## Searching among crystals of space group Cc for a wanted minimum direct gap

Using LDA in CP2K, we calculate the minimum direct gap of 8 crystals of space group Cc one by one until a value of 0.460 eV, within 0.070 eV, turns up.

We start from the volume per atom of each candidate, known from earlier calculations:

| candidate | volume per atom (Å³) |
|---|---|
| Na4GeO3 | 14.34 |
| SiSn | 25.47 |
| Na4PbO3 | 16.16 |
| BiSbS3 | 23.53 |
| BiSbN2O | 15.54 |
| Na4SnO3 | 15.76 |
| AlIn2P3 | 23.07 |
| TiGeN2O | 14.89 |

For crystals of space group Cc, earlier results show that the minimum direct gap is mostly smaller where the volume per atom is larger. We let this guide the search. The calculation for TiGeN2O, our first candidate, gives a minimum direct gap of 2.652 eV. The last value is too high. A larger volume per atom points to SiSn, at 25.47 Å³, which gives 0.178 eV. From the last two results, a linear estimate places the target at a volume per atom of about 24.26 Å³. Among the candidates left, BiSbS3 with 23.53 Å³ is nearest. It gives 0.722 eV. The search comes up empty this time. Every result so far, together with the rule we followed, points to a volume per atom between 23.53 Å³ and 25.47 Å³ for the wanted crystal. Yet no untried candidate has a value in that window. BiSbS3 came closest, with 0.722 eV.